### Li2S (antifluorite) and biaxial strain in the (111) plane: a step-by-step search for a wanted transverse speed of sound

In this example we want to find the biaxial strain in the (111) plane at which the transverse speed of sound of Li2S (antifluorite) comes to 4.40 km/s, within 0.01 km/s. We answer this with calculations using PBEsol in Quantum ESPRESSO. Only -2.4, -1.2, 0, +1.2 and +2.4 % are available as settings for the runs, and any answer must be chosen from among them.

To get started, we calculate at 0 % and obtain 4.46 km/s.
This is too high, but from a single run we cannot yet tell which way to go, so we make a second run at −2.4 %. It gives 4.50 km/s.
Using a straight line through the last two points, we estimate that the target lies at about +3.6 %. The run at +2.4 %, the nearest available setting, yields 4.40 km/s.
That result is close enough to the target, 4.40 km/s, and the search ends after three runs.

The following table sums up each run discussed so far, starting with the earliest.

```json
[
  {"strain (%)": 0, "transverse speed of sound (km/s)": 4.46},
  {"strain (%)": -2.4, "transverse speed of sound (km/s)": 4.50},
  {"strain (%)": 2.4, "transverse speed of sound (km/s)": 4.40}
]
```